## Searching crystals with the rutile structure that contain oxygen for a target density

Among 12 crystals with the rutile structure that contain oxygen, we looked for a density of 10.3 g/cm³, within 0.2 g/cm³. The density was computed with MACE-MPA-0 in MACE 0.3.16 for one candidate at a time.

The table gives the mean atomic mass, known beforehand for all candidates.

\begin{tabular}{lr}
\hline
candidate & mean atomic mass (u) \\
\hline
CeO2 & 57.37 \\
OsO2 & 74.08 \\
ZrO2 & 41.07 \\
SiO2 & 20.03 \\
HfO2 & 70.16 \\
PdO2 & 46.14 \\
RuO2 & 44.36 \\
RhO2 & 44.97 \\
SbO2 & 51.25 \\
TeO2 & 53.20 \\
AuO2 & 76.32 \\
NbO2 & 41.63 \\
\hline
\end{tabular}

Earlier results for crystals with the rutile structure that contain oxygen show that those with a higher mean atomic mass mostly have a higher density. We used this to guide the choice.

The first candidate is RhO2. Its density is 6.8 g/cm³.

The value is too low. The next candidate, HfO2, has a higher mean atomic mass of 70.16 u and gives 9.1 g/cm³.

To raise the result, we chose AuO2, whose mean atomic mass is higher (76.32 u). This gives 10.3 g/cm³.

The result lies within the tolerance. This crystal is the one sought for a target of 10.3 g/cm³, found after three runs.